Which of 11 crystals that contain tantalum has a band gap of 1.7 eV, within 0.2 eV? The band gap is calculated with r2SCAN+rVV10 in VASP 6.6.1, one candidate at a time. Atomic positions and cells were first relaxed with PBEsol. The mean atomic mass of each candidate is already known:

```
candidate           mean atomic mass (u)
Ta3VSe10 (Cm)                         99
SrLi2TaNbO7 (I4mm)                    41
TaInGe2O6 (P4/mmm)                    54
TaAlGe2O6 (P4/mmm)                    45
TaSnS2 (P6_3/mmc)                     91
Ta4Nb2C3N3 (P-62m)                    82
Y3TaO7 (C222_1)                       51
LaYTaNbO8 (C2)                        52
TaVO5 (P2/m)                          45
YTaO4 (P2/c)                          56
TaCoW2 (F-43m)                       152
```

Earlier results for crystals that contain tantalum suggest that a higher mean atomic mass usually comes with a smaller band gap. The search uses this.

1. The search starts with TaInGe2O6, which gives 1.0 eV.
2. The result falls short of the target, so a crystal with a lower mean atomic mass follows. SrLi2TaNbO7, with 41 u, gives 2.0 eV.
3. Too high. Next comes TaAlGe2O6, with a higher mean atomic mass of 45 u. Result: 1.6 eV.

The result lies within the tolerance, so this is the crystal being sought.